Calculations with PBEsol in VASP 6.6.1 were run to find the biaxial strain in the (110) plane that brings the volume per atom of Sr2TaAlO6 (P4/mmm) to 12.3 Å³, within 0.1 Å³. Runs are restricted to -0.75, 0, +0.75 and +1.5 %, and no intermediate settings can be computed.

The first run, at 0 %, gives 12.0 Å³. It is known that stretching a crystal usually gives it more volume. As the current value is too low, the next setting is +0.75 %, and it gives 12.1 Å³. Since the last step did not go far enough, +1.5 % is tried next, giving 12.3 Å³. With this, the search is complete after three runs.